We look for a crystal among 12 crystals of space group F-43m with a density of states near the Fermi level of 1.615 states/eV per atom, to within 0.050 states/eV per atom. Each run covers one candidate, with AM05 in SIESTA 5.4.2.

Earlier calculations have already provided the mean nearest-neighbour distance of every candidate:

```json
[
  {"candidate": "TiAgPtRu", "mean nearest-neighbour distance (Å)": 2.6900},
  {"candidate": "TaRuWMo", "mean nearest-neighbour distance (Å)": 2.7155},
  {"candidate": "HfCo4Mo", "mean nearest-neighbour distance (Å)": 2.4797},
  {"candidate": "GaAgPtRu", "mean nearest-neighbour distance (Å)": 2.6738},
  {"candidate": "Li2HgBi", "mean nearest-neighbour distance (Å)": 3.0554},
  {"candidate": "AlAgPtRu", "mean nearest-neighbour distance (Å)": 2.6680},
  {"candidate": "TiTaRuW", "mean nearest-neighbour distance (Å)": 2.7072},
  {"candidate": "Li2AuBi", "mean nearest-neighbour distance (Å)": 2.9184},
  {"candidate": "Li2CuGe", "mean nearest-neighbour distance (Å)": 2.5584},
  {"candidate": "TaVRuW", "mean nearest-neighbour distance (Å)": 2.6790},
  {"candidate": "TiCo4Mo", "mean nearest-neighbour distance (Å)": 2.4339},
  {"candidate": "Li2AuGe", "mean nearest-neighbour distance (Å)": 2.6739}
]
```

Earlier results for crystals of space group F-43m show that those with a larger mean nearest-neighbour distance mostly have a lower density of states near the Fermi level. This guides the choice.

Run 1, TiCo4Mo: 1.705 states/eV per atom. Too high. We move to a larger mean nearest-neighbour distance and take HfCo4Mo (2.4797 Å), which gives 1.588 states/eV per atom. With the target, 1.615 states/eV per atom, met, this is the crystal sought. The search ends after two runs.